### Setting the effective hole mass of ZnGeO3 (R3c) by varying the biaxial strain in the (0001) plane

The question is which biaxial strain in the (0001) plane gives ZnGeO3 (R3c) an effective hole mass of 2.950 mₑ, with a tolerance of 0.100 mₑ. PBE+D3 calculations in CP2K settle it. Only the settings -2, -1, 0 and +1 % are available for calculation, and no values in between can be run.

The first run, at 0 %, gives 2.704 mₑ.

That is too low, and one run does not show which way to go, so a second run follows at −1 %. It gives 2.363 mₑ.

Drawing a straight line through the last two results puts the target near +0.7 %. The run at +1 %, the nearest setting, gives 3.219 mₑ.

Between the adjacent settings 0 % and +1 % the result crosses 2.950 mₑ, but neither lands within the tolerance, so no available setting fits. The nearest result is 2.704 mₑ, from 0 %. A straight line through both results meets the target at roughly +0.5 %.